## Locating the pressure that yields a desired elastic constant C44 for HgSe (zinc blende)

The aim is an elastic constant C44 of 18.6 GPa (tolerance 0.5 GPa) for HgSe (zinc blende), to be reached by varying the pressure. Calculations use PBEsol in VASP. The accessible settings are restricted to 0, 2, 4, 6 and 8 GPa.

The search begins at 0 GPa, with a result of 22.3 GPa. The first run used a setting at one end of the available range and gave a value above the target, so only settings on one side remain. The next run, at 2 GPa, gives 20.5 GPa. Drawing a straight line through the last two results points to about 4.1 GPa. The run at 4 GPa, closest to this, gives 18.3 GPa. The result is close enough to the target of 18.6 GPa, so no further runs are needed.